I have 13 crystals that contain lead to choose from, and I want one with a density of states at the Fermi level of 0.352 states/eV per atom within 0.020 states/eV per atom. I compute the density of states at the Fermi level for one candidate at a time, with PBEsol in VASP. Earlier calculations already provide the mean nearest-neighbour distance of each candidate. I list these values here.

\begin{tabular}{lrr}
\hline
candidate & structure & mean nearest-neighbour distance (Å) \\
\hline
VPb2BiO6 & P4/mmm & 2.118 \\
TaSnPb2O6 & Fm-3m & 2.183 \\
SrZrNbPbO6 & I-4 & 2.147 \\
SiPb & rock salt & 2.894 \\
MgPb & R-3m & 3.148 \\
TiTaPb2O6 & Fm-3m & 2.154 \\
TaPb2BiO6 & P4/mmm & 2.224 \\
WPb2 & P6\_222 & 2.958 \\
Sn9Pb & C2 & 3.018 \\
HgPb2H6 & I4/mmm & 2.099 \\
ZrTaPb2O6 & Fm-3m & 2.189 \\
ZrPbS & P4/nmm & 2.667 \\
TlIr2Pb2 & P-3m1 & 2.806 \\
\hline
\end{tabular}

I used a trend from earlier results for crystals that contain lead. Those with a larger mean nearest-neighbour distance mostly also have a higher density of states at the Fermi level. Starting with HgPb2H6, I get 0.206 states/eV per atom for the density of states at the Fermi level. The value is too low. So the next pick is TaPb2BiO6, whose mean nearest-neighbour distance is larger, at 2.224 Å. It gives 0.194 states/eV per atom. The rule of thumb failed for TaPb2BiO6, whose result moved away from the target. The mean nearest-neighbour distance alone does not settle it, so the search continues. Since the result is too low, I moved to ZrPbS, whose mean nearest-neighbour distance is larger at 2.667 Å. The result is 0.372 states/eV per atom. With this result, I have found the crystal I was looking for, after three runs.